The search covers 10 crystals with the cubic perovskite structure that contain oxygen. Target: a lattice parameter a of 4.033 Å, tolerance 0.010 Å. Each candidate is calculated separately with PBE in the unnamed plane-wave code. Known mean atomic mass for all candidates:

```
candidate  mean atomic mass (u)
BaTiO3                    46.64
SrTiO3                    36.70
KNbO3                     36.00
BaSnO3                    60.81
LaAlO3                    42.78
SrVO3                     37.31
KTaO3                     53.61
CaTiO3                    27.19
BaZrO3                    55.31
PbTiO3                    60.61
```

Among crystals with the cubic perovskite structure that contain oxygen, mean atomic mass and lattice parameter a mostly rise together in earlier results: a higher mean atomic mass goes with a larger lattice parameter a. The search uses this. The search starts with BaZrO3, which gives 4.227 Å. To bring the value down, a crystal with a lower mean atomic mass is taken: SrVO3, at 37.31 u. Its result is 3.858 Å. Joining the last two results by a straight line gives a mean atomic mass of roughly 45.85 u for the target. The closest candidate left is BaTiO3, with 46.64 u. It gives 4.019 Å. To raise the value, a crystal with a higher mean atomic mass is taken: KTaO3, at 53.61 u. Its result is 4.023 Å. This is the crystal sought, and the search ends.